For MoSe2 (P6_3/mmc), we search for the biaxial strain in the (0001) plane that brings the band gap to 1.127 eV, within 0.005 eV. Each run uses HSE06@PBE in GPAW. A relaxation with PBE+D3(BJ) precedes these calculations and supplies the structures. The available runs use -2, -1, 0, +1 and +2 %, and nothing lies in between.

The search begins at 0 %, which gives 1.149 eV. This is too high, and a single run does not show which way to go. A second run at -1 % gives 1.179 eV. From a straight line through the last two points, the target lies at about +0.7 %. The nearest setting, +1 %, gives 1.126 eV. That is close enough to the target of 1.127 eV, and the search ends here.